### Locating a target volume per atom among crystals that contain tantalum

The question here is which of 15 crystals that contain tantalum has a volume per atom of 10.7 Å³, within 0.7 Å³. The volume per atom is calculated with PET-OMat-S+D3(BJ) in UPET, one candidate at a time. The following table gives the known mean atomic mass for every candidate.

| candidate | mean atomic mass (u) |
|---|---|
| Ta2O5 (C2/c) | 63.1 |
| TaSbO5 (I4mm) | 54.7 |
| TaNb2BiO10 (P-4) | 52.6 |
| La2TaNbO8 (C2) | 56.6 |
| TaCu3Te4 (P-43m) | 110.2 |
| TaCu3Se3S (R3m) | 80.1 |
| YTaBr5Cl3 (P1) | 77.6 |
| TaNb3As2P2 (Cm) | 83.9 |
| TaBiCl8 (P2) | 67.4 |
| TaIrS4 (Pmn2_1) | 83.6 |
| TaVMo2O11 (R3m) | 40.0 |
| TaNb3Ga4O16 (C2) | 41.4 |
| TaNb2VO10 (P-4) | 41.3 |
| BaTa2Nb2O11 (R-3m) | 53.8 |
| Sr2TaGaO6 (Fm-3m) | 52.2 |

For crystals that contain tantalum, a higher mean atomic mass mostly goes with a larger volume per atom, as earlier results show. We use this to choose among the candidates. The first candidate is Ta2O5, and its volume per atom comes out as 12.1 Å³. This is too high, so we turn to a crystal with a lower mean atomic mass: La2TaNbO8, with 56.6 u. It gives 13.8 Å³. With La2TaNbO8 the result moved away from the target, so the mean atomic mass does not account for everything. Being above the target, this points to a lower mean atomic mass, so we try TaNb3Ga4O16 at 41.4 u. It yields 10.9 Å³. This is the crystal we wanted, and the search ended after three runs.